The aim is to find the strain along [11-20] under uniaxial stress at which the minimum optical phonon frequency of MgAl2C2 (P-3m1) reaches 217.36 cm⁻¹, within 0.70 cm⁻¹. This is determined by calculations with PBEsol in VASP. Calculations are available only at the following settings: -3, -2, -1 and 0 %.

The search starts at 0 %, with a result of 220.66 cm⁻¹.
The first run used the extreme setting at one end of the available range, and its value was already too high. Only settings on one side of it could therefore bring the value down, and the next run used -1 %, which gave 216.98 cm⁻¹.
This is within the tolerance, and the search was stopped after two runs.